In this section I look among 13 crystals that contain nitrogen for one whose minimum direct gap is 0.5 eV, to within 0.1 eV. Each candidate was calculated in turn with r2SCAN, using VASP 6.6.1. The geometries come from an earlier relaxation with PBE.

The following table shows the mean atomic mass for each candidate, known in advance.

| candidate | structure | mean atomic mass (u) |
|---|---|---|
| Y4Sc2AlInN8 | Pm | 43.7 |
| Sc4GaInN6 | C2/m | 37.4 |
| Y3Sc2Al2N7 | R3m | 36.3 |
| Sc4In3N7 | R3m | 44.5 |
| YAl3N4 | Cm | 28.2 |
| YSc3AlN5 | R3m | 32.1 |
| GaInN2 | R3m | 53.1 |
| Si5PbN8 | Pm | 32.8 |
| Ga3InN4 | P-6m2 | 47.5 |
| YAl3Ga2N6 | Cm | 32.8 |
| GaIn3N4 | Pm | 58.8 |
| Ge3Sn3N8 | Pm | 49.0 |
| Si2CN4 | Aea2 | 17.7 |

Earlier results for crystals that contain nitrogen show that those with a higher mean atomic mass mostly have a smaller minimum direct gap. I use this to guide the choice of the next candidate. A first calculation, for Y3Sc2Al2N7, gives 1.3 eV. Since the value exceeds the target, the next candidate should have a higher mean atomic mass. I chose Y4Sc2AlInN8 (43.7 u) and obtained 1.1 eV. This is too high, so I turned to a crystal with a higher mean atomic mass: Ga3InN4, whose mean atomic mass is 47.5 u. It gives 1.1 eV. The result is above the target. Moving to a higher mean atomic mass, I took GaInN2, at 53.1 u, which gives 0.4 eV. I stop here, since this crystal meets the target of 0.5 eV.